Search over thickness of a film with (001) faces for the electron affinity of YN (rock salt)

Goal: find the thickness of a film with (001) faces at which YN (rock salt) has an electron affinity of 2.98 eV, within 0.01 eV. We use PBE calculations in Quantum ESPRESSO. Values are available at 7.4, 9.8, 12.3 and 14.7 Å. Other settings have no entries.

First run: at 9.8 Å, 2.89 eV. This is below the target, and the direction is not yet known. The next run is at 7.4 Å and gives 2.81 eV. The last step went the wrong way. The next run is at 12.3 Å, on the other side. It gives 2.98 eV. The result is within the tolerance, so no further run is needed.